We want the biaxial strain in the (001) plane at which MoSiGe (I4mm) has an in-plane stress of -9.2 GPa. A deviation of up to 0.9 GPa is acceptable. The calculations use PBEsol in GPAW 26.7.0. Runs are available only at -2, -1, +1 and +2 %.

The first run, at -1 %, gives -4.7 GPa. At this point the value is too high. A known fact helps here: more stretching needs more tensile stress. It points the search toward -2 %. The value for -2 % is -9.7 GPa.

So -2 % is the answer: it gives -9.7 GPa. The search used two runs. Exactly -9.2 GPa would correspond to about -1.90 %, interpolated between the runs.